For Ba2SrTi3O9 (Cmmm), we look for the strain along [100] under uniaxial stress that brings the density to 5.811 g/cm³, within 0.006 g/cm³. The runs are done with PBEsol in VASP. Runs can only be done at -1.2, 0, +1.2 and +2.4 %. Nothing in between is available.

At +2.4 %, the first calculation yields 5.774 g/cm³. So far the result is too low. It is known that stretching a crystal usually lowers its density. This points to 0 % as the next setting, and it gives 5.850 g/cm³. A straight line through the last two runs reaches the target at about +1.2 %. The nearest available setting is +1.2 %, which gives 5.812 g/cm³. This meets the tolerance, which ends the search after three runs.